### The volume per atom of Si3Sn3N8 (Pm) as a function of share of Sn replaced by Ge

The question for Si3Sn3N8 (Pm) is at which share of Sn replaced by Ge its volume per atom reaches 12.886 Å³, within 0.100 Å³. We answer it with PET-OMAD-S calculations in UPET. We cannot choose the setting freely, because runs are possible only at 0, 33.3, 66.7 and 100 %.

Our first run is at 0 %. It gives 13.222 Å³. Since the first run, made at the end of the range, gave a value that was too high, every setting that could lower it lies on the same side. We take 33.3 % next and find 12.589 Å³. The settings 0 % and 33.3 % are neighbours in the available range, and the target of 12.886 Å³ lies between their results, yet neither result falls within the tolerance. The closer of the two is 33.3 %, with 12.589 Å³. A straight line between the two results reaches the target at about 18 %.